Our target is a density of states near the Fermi level of 0.561 states/eV per atom, within 0.020 states/eV per atom, among 13 crystals of space group Fmmm. The density of states near the Fermi level is calculated one crystal at a time with PBEsol in the unnamed plane-wave code.

For reference, these are the volumes per atom of the candidates from earlier calculations.

\begin{tabular}{lr}
\hline
candidate & volume per atom (Å³) \\
\hline
Al2Co3Cu3 & 11.3 \\
HfTaSi & 16.8 \\
TaNbSi & 15.9 \\
Al2Co3Ag3 & 13.4 \\
Fe2Co3Ni3 & 10.6 \\
NbW2 & 16.2 \\
Nb2F & 15.5 \\
VMnB & 9.3 \\
Fe2Co & 11.0 \\
Ta2F & 15.7 \\
FeNi & 10.8 \\
Ta3W2 & 16.8 \\
NbMoSi & 15.1 \\
\hline
\end{tabular}

Earlier results for crystals of space group Fmmm show that those with a larger volume per atom mostly have a lower density of states near the Fermi level. We use this to guide the choice. Our first calculation, for Fe2Co, gives 0.777 states/eV per atom. Since the result is above the target, we pick NbMoSi, with a larger volume per atom of 15.1 Å³. Result: 0.829 states/eV per atom. For NbMoSi, the value went the wrong way despite the rule of thumb. Clearly the volume per atom does not decide everything, and the search continues. Since the result is above the target, we pick HfTaSi, with a larger volume per atom of 16.8 Å³. Result: 0.545 states/eV per atom. Close enough to 0.561 states/eV per atom. This crystal is the one we were after.